## Tuning the volume per atom of CoCuPd (P-3m1) by biaxial strain in the (0001) plane

For CoCuPd (P-3m1), the volume per atom should reach 12.116 Å³, give or take 0.020 Å³. The setting varied is the biaxial strain in the (0001) plane, and each run uses PBEsol in Quantum ESPRESSO 7.5. Runs are available only at the following settings: -1.5, -0.75, 0, +0.75 and +1.5 %.

The first calculation is done at 0 % and comes out at 12.331 Å³. At this point the value is too high. We know that stretching a crystal usually gives it more volume. Following that, the next choice is -0.75 %, and the result is 12.221 Å³. A linear estimate based on the last two runs suggests -1.47 %. Since -1.5 % is the nearest setting available, that is where the next run goes. It gives 12.104 Å³. The result lies within the tolerance, and the search is finished.